### Setting the volume per atom of NiIrSi2 (Pmm2) through the biaxial strain in the (001) plane

This section describes how I searched for the biaxial strain in the (001) plane at which the volume per atom of NiIrSi2 (Pmm2) equals 12.581 Å³ within 0.020 Å³, with calculations at the PET-OMAD-S level in UPET 0.3.1. Only -1, 0, +1 and +2 % can be used as settings.

The first run, at +2 %, gives 12.750 Å³. I found the value to be too high. As stretching a crystal usually gives it more volume, the next setting to try was 0 %, and it gave 12.438 Å³. Drawing a straight line through the two most recent results puts the target at roughly +0.9 %. The nearest setting I can use is +1 %. It gives 12.591 Å³. This falls within the tolerance, which ends the search after three runs.